Share of Si replaced by Ge as a handle on the band gap of Si3N4 (P6_3/m)

The question here is which share of Si replaced by Ge brings the band gap of Si3N4 (P6_3/m) to 4.994 eV, with a tolerance of 0.100 eV. The runs were done with HSE06@PBE in GPAW 26.7.0. We took the structures as relaxed with PBE and did not relax them again. The set of possible settings is limited to 0, 33.3, 50, 83.3 and 100 %.

We start at 0 % and obtain 5.714 eV.
Since the first run already used a setting at the edge of the range and gave too high a value, only one direction is left. The run with 33.3 % gives 4.973 eV.
This is within the tolerance, so the search ends here.